Goal: among 10 crystals that contain indium, one with a Young's modulus of 48.50 GPa, within 4.00 GPa. I run PET-OMat-S in UPET on the candidates one after the other. Here is the mean nearest-neighbour distance of each candidate, as known from earlier work:

| candidate | structure | mean nearest-neighbour distance (Å) |
|---|---|---|
| In2O3 | Fdd2 | 2.13 |
| BaSrIn4Sb4 | P-3m1 | 3.01 |
| In8Sb3As5 | Pmm2 | 2.72 |
| Al3In5Sb6As2 | Pm | 2.68 |
| Al2InSbAs2 | P3m1 | 2.54 |
| In3BSb4 | Pm | 2.59 |
| AlInCoCu | P4mm | 2.56 |
| Ga4InSb3As2 | R3m | 2.59 |
| InPd4Bi | P-6m2 | 2.73 |
| Mn3InC | Pm-3m | 2.12 |

From what I have seen before for crystals that contain indium, the Young's modulus tends to fall as the mean nearest-neighbour distance rises. I pick candidates on that basis. Starting with Al3In5Sb6As2, I get a Young's modulus of 58.18 GPa. Too high. I moved to InPd4Bi, whose mean nearest-neighbour distance is larger (2.73 Å), and got 52.08 GPa. That matches 48.50 GPa within tolerance, so I have my crystal.